We searched for the strain along [001] under uniaxial stress that brought the volume per atom of InAg3Au2Sn2 (Pm) to 19.90 Å³, to within 0.01 Å³, using PBEsol calculations in VASP. Only a fixed set of settings was available for the simulations: -2.4, -1.6, -0.8 and 0 %.

A first calculation at 0 % yielded 20.01 Å³. The value so far was too high. Since stretching a crystal usually gives it more volume, the next run used −0.8 %, which gave 19.97 Å³. Fitting a straight line to the last two runs gave an estimate of about −2.20 %. The closest available setting was −2.4 %, and it yielded 19.90 Å³. The value was within the tolerance of the target, which ended the search after three runs.